Finding the strain along [001] under uniaxial stress at which SiGe3 (P-4m2) reaches a chosen mean nearest-neighbour distance

This part asks at which strain along [001] under uniaxial stress the mean nearest-neighbour distance of SiGe3 (P-4m2) comes to 2.451 Å, with a tolerance of 0.001 Å. To answer this, calculations were run with PET-OMat-S in UPET 0.3.1. Only a fixed set of settings is available for the runs, namely -1, 0, +1 and +2 %.

At 0 %, the first calculation gives 2.448 Å. The current result is too low. From physics it is known that stretching a crystal usually moves its atoms apart. Following this, the next run used +2 % and gave 2.455 Å. Following a straight line through the last two points, the target should be reached at about +0.9 %. At +1 %, the closest setting available, the result is 2.451 Å. Since this lies within the tolerance, no further runs are needed.